We searched among 12 crystals that contain tin for one with a minimum direct gap of 2.465 eV, within 0.100 eV, calculating the minimum direct gap with PBEsol in FLEUR for one candidate at a time. The structures entering the calculations were taken from an earlier relaxation with LDA.

The table below gives the known mean atomic mass for every candidate.

```
candidate    structure  mean atomic mass (u)
CdSnO3             R-3                  55.8
Ge5SnN8           R-3m                  42.4
ZrGe2SnO6       P4/mmm                  45.1
KLaSn2O6        P4/mmm                  51.1
SnC        zinc blende                  65.4
Ca2ZrSnO6       P4/mmm                  38.6
GeSnTe2             Cm                 111.6
Sr2ZrSnO6       P4/mmm                  48.1
HfSnO4            Cmmm                  60.2
Mg2ZrSnO6       P4/mmm                  35.5
SnSiO4          I4_1md                  35.1
Si3Ge4Sn         P-43m                  61.7
```

Among crystals that contain tin, earlier results indicate that a higher mean atomic mass is mostly accompanied by a smaller minimum direct gap. This relation was used to select the next candidate.

The first candidate, Ca2ZrSnO6, gives a minimum direct gap of 3.791 eV.

The value exceeds the target, and we therefore selected HfSnO4, whose mean atomic mass of 60.2 u is higher. Its calculation gives 2.485 eV.

This crystal is therefore the one sought, and the search ended after two runs.